Goal: among 12 crystals that contain zirconium, find one with a density of 6.82 g/cm³, within 0.10 g/cm³. Density is calculated one candidate at a time with MACE-MPA-0 in MACE. Mean atomic mass is already known for all candidates:

| candidate | structure | mean atomic mass (u) |
|---|---|---|
| KLaZrRuO6 | F-43m | 46.6 |
| ZrNb3C2N2 | Pm | 52.7 |
| BaMgZrTiO6 | F-43m | 39.7 |
| ZrNb2Pb3O9 | P4mm | 69.5 |
| ZrGeO4 | C2/m | 38.0 |
| Ba3ZrRu2O9 | P4/mmm | 56.6 |
| Zr2SeC | P6_3/mmc | 68.4 |
| ZrTiC2 | Pmmn | 40.8 |
| ZrHfCN | P-6m2 | 73.9 |
| ZrHgSeO2 | P4/mmm | 80.6 |
| Zr3TiO8 | P-4m2 | 37.5 |
| ZrTi2MoN4 | P4/mmm | 42.4 |

Among crystals that contain zirconium, earlier results link a higher mean atomic mass to a higher density in most cases. The search uses this to pick the next candidate. Starting with BaMgZrTiO6, the density comes out as 4.91 g/cm³. This lies below the target. A crystal with a higher mean atomic mass is tried next: Ba3ZrRu2O9, at 56.6 u. The result is 6.65 g/cm³. Result too low. Next candidate Zr2SeC, mean atomic mass 68.4 u, higher than before. Result 6.82 g/cm³. This crystal meets the target within tolerance. The search stops here.